To find the crystal among 12 crystals that contain indium whose band gap is 2.876 eV, within 0.100 eV, the candidates were calculated one by one with the unnamed plane-wave code at the r2SCAN level.

Earlier calculations provide the mean nearest-neighbour distance of all the candidates, and these values are collected in the following table.

| candidate | mean nearest-neighbour distance (Å) |
|---|---|
| InAsTeS2 (Imm2) | 2.4550 |
| Al2InAs3 (P3m1) | 2.4812 |
| AlGa2In3N6 (Cm) | 1.9852 |
| Sc2InN3 (Immm) | 2.2379 |
| YScAlInO6 (R3) | 1.9935 |
| Cs2InAgBr6 (Fm-3m) | 2.9562 |
| AlGa2InO6 (P-3m1) | 1.9569 |
| Al2In2SbP3 (Amm2) | 2.4710 |
| LiTaInP3 (Ama2) | 2.4566 |
| InAuPtSn (P3m1) | 2.7422 |
| GaInAg2S4 (I-4) | 2.3796 |
| YSc3InN5 (Imm2) | 2.2697 |

Among crystals that contain indium, previous results suggest that when the mean nearest-neighbour distance is larger, the band gap is mostly smaller, so this relation was used to select candidates.

1. The first calculation was done for Cs2InAgBr6, and the result is 0.763 eV.
2. Since the result is too low, I chose a crystal with a smaller mean nearest-neighbour distance next, namely GaInAg2S4 (2.3796 Å), and it gives 1.167 eV.
3. Because the last result is too low, AlGa2InO6 was taken next, as its mean nearest-neighbour distance of 1.9569 Å is smaller, and the calculation gives 2.889 eV.

This value is sufficiently close to the target, so this crystal is the one the search was aiming for.